At which strain along [001] under uniaxial stress does the band gap of W2TeO9 (Cmmm) equal 0.66 eV, within 0.01 eV? PBEsol calculations in VASP are used to answer this. Runs are available at -3.6, -2.4, -1.2 and 0 % and at no intermediate or further settings.

A first run at 0 % results in 0.58 eV. The first run used a setting at one end of the available range, and the result was too low. Only settings on one side are therefore left, and −2.4 % was run next. It gave 0.66 eV. This is sufficiently close to the target of 0.66 eV, so the search ends after two runs.